## Screening films with (100) faces that contain tellurium for a target surface energy

The task is to find, among 12 films with (100) faces that contain tellurium, a crystal with a surface energy of 0.093 J/m², within 0.007 J/m². Candidates are calculated one at a time with PBE in VASP 6.6.1.

The table lists the mean nearest-neighbour distance of the candidates, as obtained in earlier calculations.

<table>
<tr><th>candidate</th><th>crystal structure</th><th>film</th><th>mean nearest-neighbour distance (Å)</th></tr>
<tr><td>Hg5Te3Se2(100)</td><td>Imm2</td><td>9.2 Å</td><td>2.702</td></tr>
<tr><td>Sc2GeTe2Se2(100)</td><td>Imm2</td><td>8.5 Å</td><td>2.681</td></tr>
<tr><td>SnPbTeS(100)</td><td>Pmmn</td><td>4.4 Å</td><td>2.746</td></tr>
<tr><td>AgInTe2(100)</td><td>P-42_1m</td><td>3.7 Å</td><td>2.734</td></tr>
<tr><td>TaTe4(100)</td><td>P4/mcc</td><td>6.6 Å</td><td>2.893</td></tr>
<tr><td>Pd2TeSe3(100)</td><td>P2_1</td><td>6.1 Å</td><td>2.433</td></tr>
<tr><td>MgCd4TeS4(100)</td><td>I-4m2</td><td>4.3 Å</td><td>2.486</td></tr>
<tr><td>CsLiTeO4(100)</td><td>I-4</td><td>15.1 Å</td><td>2.027</td></tr>
<tr><td>TaNbTeC(100)</td><td>Imm2</td><td>9.6 Å</td><td>2.319</td></tr>
<tr><td>MgHg2Te2Se(100)</td><td>I-4m2</td><td>6.9 Å</td><td>2.739</td></tr>
<tr><td>ZnHg2Te3(100)</td><td>Imm2</td><td>9.1 Å</td><td>2.704</td></tr>
<tr><td>CdHg4Te5(100)</td><td>I-4m2</td><td>7.1 Å</td><td>2.828</td></tr>
</table>

Among films with (100) faces that contain tellurium, those with a larger mean nearest-neighbour distance have mostly had a lower surface energy in earlier results, and the search uses this as a guide.

The calculation for CsLiTeO4(100), chosen first, gives a surface energy of 0.229 J/m².

This is above the target, so the next candidate has a larger mean nearest-neighbour distance: Pd2TeSe3(100), with a mean nearest-neighbour distance of 2.433 Å. It gives 0.197 J/m².

Since the value exceeds the target, a crystal with a larger mean nearest-neighbour distance is chosen next. This is MgCd4TeS4(100), at 2.486 Å, which gives 0.269 J/m².

The result of MgCd4TeS4(100) did not follow the working rule and moved away from the target. Other factors besides the mean nearest-neighbour distance are involved, and further candidates are calculated. With the result too high, the search turns to a larger mean nearest-neighbour distance. AgInTe2(100), with 2.734 Å, gives 0.180 J/m².

The result is too high. The next candidate, CdHg4Te5(100), has a larger mean nearest-neighbour distance (2.828 Å) and gives 0.153 J/m².

Too high. Moving to a larger mean nearest-neighbour distance, the next candidate is TaTe4(100) (2.893 Å), with a result of 0.096 J/m².

The result agrees with the target of 0.093 J/m² within the tolerance. The search ends with this crystal.